Finding the biaxial strain in the (001) plane that gives AlIn3N4 (Pc) a target volume per atom

At which biaxial strain in the (001) plane does the volume per atom of AlIn3N4 (Pc) come to 14.73 Å³, within 0.03 Å³? This was determined from MACE-MPA-0 calculations in MACE 0.3.16. The available settings are limited to -1, 0, +1 and +2 %.

The initial run was done at 0 % and yields 14.55 Å³. The value so far is too low. Since stretching a crystal usually gives it more volume, the next run uses +1 %, which gives 14.72 Å³. The target of 14.73 Å³ is thus met within tolerance, and the search stops here.